Target volume per atom: a search over crystals of space group P4/mmm

The aim is to find, among 13 crystals of space group P4/mmm, one with a volume per atom of 23.4 Å³ ± 0.8 Å³. Candidates are calculated one by one with PBE in VASP. For each candidate, the mean atomic mass is known in advance. The values are:

| candidate | mean atomic mass (u) |
|---|---|
| WB5 | 39.65 |
| CaSiN | 27.39 |
| SrTi | 67.74 |
| Ga4N | 58.58 |
| Si3O2 | 23.25 |
| MnSb | 88.35 |
| HfS4 | 61.35 |
| MgZnO4 | 25.61 |
| V3AlN4 | 29.48 |
| AlGaN | 36.90 |
| In5Sb | 115.98 |
| Mg3O | 22.23 |
| AlIn2 | 85.54 |

Earlier results for crystals of space group P4/mmm show that those with a higher mean atomic mass mostly have a larger volume per atom. This guides the choice. A first calculation on SrTi gives 29.5 Å³. To bring the value down, a crystal with a lower mean atomic mass is chosen. This is WB5 (39.65 u), which gives 8.8 Å³. The linear estimate for the mean atomic mass is about 59.46 u. Ga4N comes closest among the remaining candidates, at 58.58 u. Result: 16.9 Å³. The result falls short of the target. We move to HfS4, with a higher mean atomic mass of 61.35 u, and get 20.5 Å³. The search ends without a match. Based on the results so far and the search rule, the wanted crystal should have a mean atomic mass between 61.35 u and 67.74 u. No untried candidate falls in that range. The closest result was for HfS4, at 20.5 Å³.